Calculations with PBEsol in Quantum ESPRESSO were used to find the strain along [1-100] under uniaxial stress at which AlGaInSb3 (P3m1) has a transverse strain of 0.311 %, within 0.060 %. Calculations are available only at -2, -1, +1 and +2 %.

A first calculation at -2 % yielded 0.569 %. So far the result is too high. It is known that a crystal that is stretched in one direction usually shrinks across it. The search therefore moves to -1 %. There the value is 0.301 %. This lies within the tolerance of the target value. No further runs are needed.